# Locating the biaxial strain in the (001) plane at which TiMoH (Amm2) attains a required mean nearest-neighbour distance

The aim here is to find the biaxial strain in the (001) plane for which TiMoH (Amm2) has a mean nearest-neighbour distance of 1.907 Å, to within 0.001 Å. Calculations were carried out with GPAW 26.7.0 at the PBEsol level. Runs are available at -2.4, -1.6, -0.8 and 0 % and at no other settings.

The first run, at 0 %, gives 1.913 Å.
The current value is too high. As stretching a crystal usually moves its atoms apart, the appropriate next setting is -1.6 %, and this yields 1.899 Å.
A linear estimate based on the last two points places the target near -0.69 %. We therefore ran at -0.8 %, the closest setting available, and obtained 1.906 Å.
With the target of 1.907 Å now matched within the tolerance, the search ends after three runs.